Which of 8 crystals of space group R-3 has a minimum direct gap of 3.610 eV, within 0.100 eV? We calculate the minimum direct gap for one candidate at a time, with LDA in the unnamed code. The table below lists the formation energy of every candidate, taken from earlier calculations.

| candidate | formation energy (eV/atom) |
|---|---|
| YScO3 | −3.87 |
| WTeO6 | −1.79 |
| TeSO6 | −0.98 |
| ScAlO3 | −3.61 |
| MgSiO3 | −3.13 |
| TeSeO6 | −0.84 |
| ScGaO3 | −3.01 |
| ScInO3 | −2.86 |

For crystals of space group R-3, earlier results suggest that the minimum direct gap is mostly smaller when the formation energy is higher. We let this guide the search.

The calculation for TeSO6, the first candidate, gives 1.693 eV. The result is below the target, so we move to a lower formation energy. The crystal ScInO3, at −2.86 eV/atom, gives 3.596 eV. That is close enough to the target of 3.610 eV, so this crystal is the answer.